At which strain along [001] under uniaxial stress does the volume per atom of ZrNiPt2Si4 (Pm) reach 15.25 Å³, within 0.01 Å³? PBEsol calculations in VASP 6.6.1 answer this. Calculations are available only at the following settings: -2.4, -1.2, 0, +1.2 and +2.4 %.

A first run is made at 0 %. It gives 15.21 Å³. Because stretching a crystal usually gives it more volume and the value so far is too low, +1.2 % is the setting to try next. It gives 15.24 Å³. With this value inside the tolerance, the search is complete after two runs.